Here the shear strain between [010] and [100] is varied until the calculated mean nearest-neighbour distance of MgSiO3 (Cmcm) lies within 0.001 Å of 1.841 Å. All runs use TM in VASP. Runs are possible only at the following settings: 0, +1.12, +2.25 and +3.38 %.

The first run, at 0 %, gives 1.850 Å. With the starting setting at the edge of what is available and its result above the target, the search can only proceed in one direction. It moves to +1.12 %, where the calculation returns 1.847 Å. Drawing a straight line through the two most recent results puts the target near +3.4 %, so the next run uses the closest available setting, +3.38 %, and obtains 1.840 Å. Since the result falls inside the tolerance, the search is complete after three runs.